Using PBE in CP2K 2026.2, we calculate the Fermi velocity of 12 crystals of space group P4/mmm that contain carbon one at a time until one comes to 6.4 ×10⁵ m/s, within 0.1 ×10⁵ m/s. Note for reference: the atomic positions and cells were relaxed with PBEsol before these calculations were run.

The mean atomic mass is already known for every candidate and is listed below.

<table>
<tr><th>candidate</th><th>mean atomic mass (u)</th></tr>
<tr><td>NbVC2</td><td>41.97</td></tr>
<tr><td>ZrMoC2</td><td>52.80</td></tr>
<tr><td>HfMoC2</td><td>74.62</td></tr>
<tr><td>TiTaC2</td><td>63.21</td></tr>
<tr><td>ZrAlSiC</td><td>39.58</td></tr>
<tr><td>TaMoC2</td><td>75.23</td></tr>
<tr><td>TiMoC2</td><td>41.96</td></tr>
<tr><td>TaCrC2</td><td>64.24</td></tr>
<tr><td>HfTaCN</td><td>96.36</td></tr>
<tr><td>HfTiCN</td><td>63.09</td></tr>
<tr><td>ZrVSiC</td><td>45.57</td></tr>
<tr><td>ZrVC2</td><td>41.55</td></tr>
</table>

We choose with a rule drawn from earlier results for crystals of space group P4/mmm that contain carbon: a higher mean atomic mass mostly means a higher Fermi velocity.

Our first choice is ZrAlSiC. Its Fermi velocity is 5.7 ×10⁵ m/s. Since this falls short, we choose a candidate with a higher mean atomic mass, namely NbVC2 (41.97 u). Its result is 5.1 ×10⁵ m/s. Here the rule of thumb fails, since NbVC2 moves the result away from the target. We bear in mind that the mean atomic mass is not all that counts and continue. To bring the value up, we pick ZrMoC2, whose mean atomic mass of 52.80 u is higher. This yields 6.4 ×10⁵ m/s. That matches 6.4 ×10⁵ m/s within the tolerance, so this crystal is the one sought, found after three runs.